Using r2SCAN in the unnamed code, candidates from 9 crystals that contain nitrogen are calculated one after another to find a density of 5.1 g/cm³, within 0.1 g/cm³. The table below lists the mean atomic mass, already known, for each candidate.

| candidate | structure | mean atomic mass (u) |
|---|---|---|
| Zr3NbN4 | Cmmm | 52.8 |
| Sc3GaIn2N6 | C2/m | 43.2 |
| Ga3InN | Pm-3m | 67.6 |
| HfMoN | P3m1 | 96.1 |
| ZrSi2N4 | Pm | 29.1 |
| Ti4V2CN | P-3m1 | 39.9 |
| Ga2InAsN2 | P3m1 | 59.5 |
| Sc3AlBN5 | Cm | 24.3 |
| ScGa2N3 | Imm2 | 37.7 |

For crystals that contain nitrogen, earlier results point to a link: a higher mean atomic mass usually comes with a higher density. The search uses this as a guide. The first candidate is ZrSi2N4, with a density of 4.0 g/cm³. Too low. Next comes ScGa2N3, whose mean atomic mass is higher, at 37.7 u, and its result is 5.1 g/cm³. This crystal is the one the search was looking for, found after two runs.